ZrHf (WC type): setting the volume per atom by biaxial strain in the (0001) plane

For ZrHf (WC type), the biaxial strain in the (0001) plane is varied until the volume per atom reaches 23.22 Å³, within 0.04 Å³. Each value comes from PBE in ABINIT 10.8.3. Runs are restricted to 0, +1, +2 and +3 %, and no other settings can be requested.

The search begins at +3 %, with a result of 23.84 Å³.

So far the result is too high. It is known that stretching a crystal usually gives it more volume, so +2 % is the next setting to try. It gives 23.54 Å³.

A straight line through the last two runs reaches the target at about +0.9 %. The nearest available setting is +1 %, which gives 23.24 Å³.

This is within the tolerance, so the search ends.